Finding the pressure that gives ZrWO5 (Pmm2) a chosen band gap

This part searches for a value of the pressure that brings the band gap of ZrWO5 (Pmm2) to 0.97 eV. Results within 0.02 eV count as a match. The method is PBE, and the program is the unnamed code. The calculations can only be done at 0, 5, 10 and 20 GPa.

The first calculation is at 0 GPa. The result is 1.27 eV.

A value above the target at the end of the range leaves only one direction open. The run with 10 GPa comes next and gives 0.98 eV. This is within the tolerance. The search is complete.